Which biaxial strain in the (0001) plane gives AlGaInSb3 (P3m1) a volume per atom of 30.0 Å³, to within 0.1 Å³? We find out by calculating with PET-OMat-S+D3(BJ) in UPET 0.3.1. Here the calculations cover -3.6, -2.4, -1.2 and 0 % and no other settings.

The first run, at 0 %, gives 30.9 Å³. Right now we are too high. Here the physics helps: stretching a crystal usually gives it more volume. That points us to −1.2 %, which gives 30.4 Å³.

The linear estimate from the last two runs puts the target at about −2.2 %. So we go to −2.4 %, the nearest setting we have, which gives 29.9 Å³. That falls inside the tolerance around the target, and we are done after three runs.

This table collects the runs described above, in the order we did them.

| strain (%) | volume per atom (Å³) |
|---|---|
| 0 | 30.9 |
| −1.2 | 30.4 |
| −2.4 | 29.9 |